The search covers 16 crystals of space group P-3m1. The target is an elastic constant C11 of 94 GPa with a tolerance of 20 GPa, and each candidate is calculated singly with MACE-MPA-0 in MACE.

The table below lists the mean nearest-neighbour distance for each candidate. These values come from earlier calculations.

```
candidate    mean nearest-neighbour distance (Å)
Ti3CN2                                     2.119
LaCd2Ge2                                   2.846
HfTi2C3                                    2.213
Ba3Hf2SnO9                                 2.268
Hf3Nb2SiN6                                 2.168
Pb6Te5Se                                   3.244
RbAg3O2                                    2.343
Ti4Al2CO                                   2.277
LaSc2N3                                    2.354
HfTi2CN2                                   2.172
Mn3Ga2Co6Si                                2.425
Ba3ZrNb2O9                                 2.255
Ta4CN3                                     2.187
La2YScO6                                   2.314
NiPtS2                                     2.451
Rb4CuIrC4                                  2.164
```

Earlier results for crystals of space group P-3m1 show that the mean nearest-neighbour distance and the elastic constant C11 mostly move in opposite directions. This trend guides the choice of candidates.

The calculation begins with Mn3Ga2Co6Si and yields 348 GPa.

The value exceeds the target, so the search moves to a larger mean nearest-neighbour distance. The next candidate, LaCd2Ge2, has 2.846 Å. It yields 113 GPa.

It meets the target of 94 GPa within the tolerance. The search ends after two runs.